The aim of this part of the work was to locate the biaxial strain in the (0001) plane for which the volume per atom of Co2RhRu (P3m1) equals 12.00 Å³ within a tolerance of 0.02 Å³. The calculations were carried out with PBEsol in GPAW. Since runs are possible only at -1.5, -0.75, 0, +0.75 and +1.5 %, the answer is restricted to these values.

Starting at 0 %, we obtain 12.12 Å³. It is known that stretching a crystal usually gives it more volume. As the current result was too high, this pointed to -0.75 % as the next setting, and the run there gave 12.00 Å³. This is close enough to the target of 12.00 Å³ to fall within the tolerance, which ended the search.